How biaxial strain in the (001) plane controls the density of ZrTiO4 (I-4m2)

We look for the biaxial strain in the (001) plane that gives ZrTiO4 (I-4m2) a density of 4.31 g/cm³, to within 0.01 g/cm³. Each run is a PBE calculation in VASP 6.6.1. We may pick from -1, 0, +1 and +2 %. No other setting can be run.

We start at 0 %. The result is 4.28 g/cm³.

We know that stretching a crystal usually lowers its density. The current value is too low. This points to -1 % as the next setting. The result is 4.31 g/cm³. This is within the tolerance. The search ends.